Problem: at which pressure does the volume per atom of Al (P6_3/mmc) reach 15.476 Å³, within 0.050 Å³? Calculations with r2SCAN in GPAW answer this. Only the following settings are available: 0, 1.5, 3 and 6 GPa.

The first run, at 6 GPa, gives 15.085 Å³. Here the value is too low. It is known that pressure lowers the volume per atom, so 1.5 GPa is chosen next. The run gives 15.734 Å³.

Drawing a straight line through the last two results puts the target at about 3.3 GPa, so 3 GPa is run next and gives 15.502 Å³. The search therefore ends here, after three runs, with a result close enough to 15.476 Å³.